Here the search runs over 12 crystals that contain platinum, seeking a Fermi velocity of 9.97 ×10⁵ m/s within 0.30 ×10⁵ m/s. We compute one candidate at a time, with TPSS in VASP.

For reference, the table below lists the volume per atom of every candidate, taken from earlier calculations.

```json
[
  {"candidate": "TiAlPtW (P4mm)", "volume per atom (Å³)": 15.221},
  {"candidate": "AlPt (R-3m)", "volume per atom (Å³)": 14.904},
  {"candidate": "TiPt (CsCl type)", "volume per atom (Å³)": 15.751},
  {"candidate": "PdPt (P4/mmm)", "volume per atom (Å³)": 15.070},
  {"candidate": "AgPt (R-3m)", "volume per atom (Å³)": 15.951},
  {"candidate": "MnPt3 (Cu3Au type)", "volume per atom (Å³)": 14.861},
  {"candidate": "AuPt (R-3m)", "volume per atom (Å³)": 16.303},
  {"candidate": "MgGaAgPt (F-43m)", "volume per atom (Å³)": 16.249},
  {"candidate": "Al2Pt (antifluorite)", "volume per atom (Å³)": 17.315},
  {"candidate": "AgPt (NiAs type)", "volume per atom (Å³)": 15.991},
  {"candidate": "MnGaPt2 (Heusler)", "volume per atom (Å³)": 14.722},
  {"candidate": "Mn2CoPt (P4/mmm)", "volume per atom (Å³)": 13.148}
]
```

For crystals that contain platinum, previous results suggest that the Fermi velocity is mostly higher where the volume per atom is larger. The choice is guided by this. For the first candidate, TiAlPtW, the calculation gives 3.46 ×10⁵ m/s. Since this falls short, we choose a candidate with a larger volume per atom, namely Al2Pt (17.315 Å³). Its result is 10.03 ×10⁵ m/s. This is the crystal we were looking for, and the search ends here.